Crystals that contain oxygen screened for a given effective hole mass

Calculations with LDA in FLEUR MaX-R8.1 were run one candidate at a time to find which of 11 crystals that contain oxygen had an effective hole mass of 0.648 mₑ, within 0.040 mₑ. The crystal structures had been relaxed beforehand with PBE+D3(BJ).

Earlier calculations had given the band gap for every candidate. The values were as follows.

```
candidate,band gap (eV)
Bi2SCl2O (P-4m2),1.09
MgSn2PbO4 (I4mm),1.65
BiIO (P4/nmm),1.46
Bi2SI2O (P-4m2),1.08
WMoO4 (P-6m2),0.44
LaBiTe2O (P4/nmm),0.48
BiClO (P4/nmm),2.52
PtO2 (CdI2 type),1.24
Ge2CO2 (I-4m2),1.31
BaO (P4/nmm),3.31
BiBrO (P4/nmm),2.04
```

Earlier results for crystals that contain oxygen showed that those with a larger band gap mostly had a larger effective hole mass, and this guided the choice of candidates. We started with BiClO, which gave 1.157 mₑ. The result was above the target, and we moved to a smaller band gap with MgSn2PbO4 (1.65 eV), which gave 1.630 mₑ. MgSn2PbO4 did not follow the rule of thumb, and its result ended further from the target. The band gap therefore did not fully decide the outcome, and we carried on. With the result too high, we chose LaBiTe2O, whose band gap of 0.48 eV was smaller. Its calculation gave 0.639 mₑ. This crystal met the requirement, and no further candidates were checked.